The question here is at which biaxial strain in the (001) plane the maximum zone-centre phonon frequency without LO shift of Al2GaAs2P (I-4m2) reaches 405.6 cm⁻¹, to within 1.0 cm⁻¹. We answer it with PBE+D3(BJ) calculations in GPAW. Any answer must be taken from the settings that can actually be run, which are 0, +1, +2 and +3 %.

We start at 0 %, which gives 419.6 cm⁻¹. The first setting tried sits at the edge of the range, and the result was too high. Only settings on one side are left to try. +2 % comes next and yields 405.1 cm⁻¹. The result lies within the tolerance, which ends the search after two runs.